I want the biaxial strain in the (100) plane that brings the density of MgGeN2 (Pna2_1) to 4.10 g/cm³, within 0.01 g/cm³, and I find it through optB88-vdW calculations in VASP 6.6.1. The workflow only runs at a fixed set of settings, so I can choose among 0, +1, +2 and +3 % and no other values.

At 0 %, the first calculation yields 4.27 g/cm³. At this point the result was too high. It is known that stretching a crystal usually lowers its density, so the next run used +1 % and gave 4.22 g/cm³.

The straight line through the last two results crosses the target at about +3.4 %. At the nearest setting, +3 %, I get 4.11 g/cm³. The value is within the tolerance, which completes the search in three runs.